The aim is to find the thickness of a film with (001) faces at which the net spin moment per atom of FeB (Cmcm) comes to 0.69 μB, within 0.01 μB. Calculations with LDA in Quantum ESPRESSO 7.5 are used for this. Before these calculations, the structures were relaxed with PBEsol, which is not the method used here. The runs are restricted to the settings 4.4, 5.9, 7.4 and 8.9 Å. Intermediate values cannot be computed.

The initial run at 4.4 Å gives a value of 0.72 μB. Since the first run was made at an extreme setting and returned a value that was too high, the search can continue in one direction only. The next run used 7.4 Å and gave 0.65 μB.

Since the results at 4.4 Å and 7.4 Å bracket the target, 5.9 Å is taken next. The result is 0.69 μB. The result lies within the tolerance of the target value, so the search is complete after three runs.